The question here is which of 14 crystals that contain aluminium has a shear modulus of 87.9 GPa, within 5.0 GPa. We calculate the shear modulus one candidate at a time with PET-OMAD-S in UPET 0.3.1. From earlier calculations, we already know the formation energy of each candidate:

```
candidate     structure  formation energy (eV/atom)
La4AlAgSn2         C2/m                      -0.624
AlGa2As2N         I-4m2                      -0.207
AlGa3Sb2P2         Pmm2                      -0.222
Al3Ga2AsP4          R3m                      -0.468
TiNbAl6            C2/m                      -0.413
AlGa2InSbAs3         Cm                      -0.248
Sc6AlGaN8            C2                      -1.714
Al5GaN6          P4/mmm                      -1.182
AlGa3Sb4            R3m                      -0.122
Al2GaIn2As5         R3m                      -0.289
Zr3HfAlN3         P-6m2                      -1.608
Al6AsN5              Pm                      -1.074
Al2Ga2SbN3           Cm                      -0.430
AlGa3Sb4          P-43m                      -0.120
```

Among crystals that contain aluminium, earlier results show that a higher formation energy mostly comes with a lower shear modulus. This guides which candidate we try next. We begin with AlGa2As2N. The calculation gives 41.7 GPa. This is below the target. The next crystal is La4AlAgSn2, whose formation energy of -0.624 eV/atom is lower. It gives 21.8 GPa. La4AlAgSn2 doesn't follow the rule of thumb, since its result lies further from the target. So there is more to it than the formation energy. With the value below the target, Al6AsN5 is tried next for its lower formation energy of -1.074 eV/atom. The result is 91.4 GPa. This is the crystal we were looking for, so the search ends here.